# Finding a target bulk modulus among crystals of space group P3m1

We search among 13 crystals of space group P3m1 for one with a bulk modulus of 129.2 GPa within 4.0 GPa, computing one candidate after the other with AM05 in SIESTA 5.4.2. Earlier calculations supply the mean nearest-neighbour distance for all candidates. We list them in the table below.

| candidate | mean nearest-neighbour distance (Å) |
|---|---|
| MgCdO2 | 2.05 |
| Zn2HgS3 | 2.38 |
| MgZnO2 | 1.98 |
| AlGaInSb3 | 2.70 |
| Rb2Au6P2IBr | 2.61 |
| WMoN2 | 1.98 |
| ZnHg2Te3 | 2.77 |
| Zn6Se5S | 2.41 |
| GaIn2Sb3 | 2.76 |
| RbAu3PBr | 2.59 |
| MgHg2Te3 | 2.84 |
| Zn2TeSe | 2.52 |
| CdCuS2 | 2.33 |

We let earlier results guide the choice: for crystals of space group P3m1, the bulk modulus is mostly lower where the mean nearest-neighbour distance is larger.

The search begins with Zn2HgS3 and obtains 65.4 GPa. Too low, so we turn to a smaller mean nearest-neighbour distance and pick MgCdO2 (2.05 Å). The result is 104.9 GPa. That is too low, so we take a crystal with a smaller mean nearest-neighbour distance: MgZnO2, with 1.98 Å. It gives 128.3 GPa. This meets the target 129.2 GPa, so this crystal is the one we look for. The search ends after three runs.